**Finding the strain along [0001] under uniaxial stress that gives GaAlN2 (P3m1) a chosen band gap**

We want the band gap of GaAlN2 (P3m1) to come to 2.783 eV, within 0.010 eV, and ask which strain along [0001] under uniaxial stress achieves this. The answer comes from PBEsol calculations in VASP. The choice is restricted to -1, 0, +1 and +2 %, since these are the only settings at which a run can be made.

Our first calculation is made at 0 %. It gives 2.696 eV. The value is too low, but from one run we cannot tell the direction. So we try +1 %, which gives 2.607 eV. Drawing a straight line through the last two results, we expect the target at roughly −1.0 %. We run at −1 %, the closest available setting, and obtain 2.779 eV. This is within the tolerance, and the search ends here after three runs.